## Matching a set density within crystals of three elements

The search covers 10 crystals of three elements and seeks a density of 4.20 g/cm³, within 0.20 g/cm³, using optB88-vdW in CP2K for one candidate after another.

For every candidate, the mean atomic mass is already known and appears in the table.

```
candidate        mean atomic mass (u)
GaInSe2 (P-3m1)                 85.62
In4As3P (P-43m)                 89.38
CoSBr (Pmmn)                    56.97
Zr2MoN3 (P-3m1)                 53.40
Pt4SiGe3 (Pm)                  128.29
PdMoTe4 (P2/m)                 118.80
Ga5As4P (Imm2)                  67.93
Cs2Pt3S4 (Fmmm)                108.81
Al3Ga2As5 (R3m)                 59.50
W3Te5Se (Cm)                   140.94
```

In earlier results for crystals of three elements, the density is mostly higher when the mean atomic mass is higher. The candidates are chosen with this in mind.

Cs2Pt3S4 comes first and gives 6.67 g/cm³. That is too high, so the next candidate has a lower mean atomic mass: GaInSe2, with a mean atomic mass of 85.62 u. It gives 5.01 g/cm³. A linear estimate from the last two results places the target near a mean atomic mass of 74.30 u. The closest candidate left is Ga5As4P, at 67.93 u, which yields 4.81 g/cm³. Since the value lies above the target, the search picks Al3Ga2As5, whose mean atomic mass of 59.50 u is lower. It gives 4.16 g/cm³. The crystal therefore fits the target, which ends the search.